### Screening crystals of space group Immm for a target Debye temperature

Target: a Debye temperature of 683.8 K within 10.0 K, among 11 crystals of space group Immm. Each candidate is calculated in turn with PBEsol in VASP 6.6.1. The volume per atom of each candidate is known from earlier calculations:

<table>
<tr><th>candidate</th><th>volume per atom (Å³)</th></tr>
<tr><td>HfSi2SnO8</td><td>10.03</td></tr>
<tr><td>VMo3</td><td>14.72</td></tr>
<tr><td>Pb3SeS2</td><td>26.61</td></tr>
<tr><td>Ca3Al2Si2</td><td>23.83</td></tr>
<tr><td>TiNb2C3</td><td>10.66</td></tr>
<tr><td>Sc4InN5</td><td>11.48</td></tr>
<tr><td>Ge3PbO8</td><td>10.58</td></tr>
<tr><td>Hf3SnO8</td><td>12.33</td></tr>
<tr><td>CoW2B2</td><td>10.10</td></tr>
<tr><td>Hf3SiO8</td><td>11.17</td></tr>
<tr><td>Hf3GeO8</td><td>11.62</td></tr>
</table>

Among crystals of space group Immm, those with a larger volume per atom have mostly had a lower Debye temperature in earlier results, and the choice of candidates follows this.

First candidate: VMo3, giving 469.6 K. Too low. Next is HfSi2SnO8, whose volume per atom is smaller at 10.03 Å³, giving 683.6 K. This crystal meets the target 683.8 K within the tolerance and ends the search after two runs.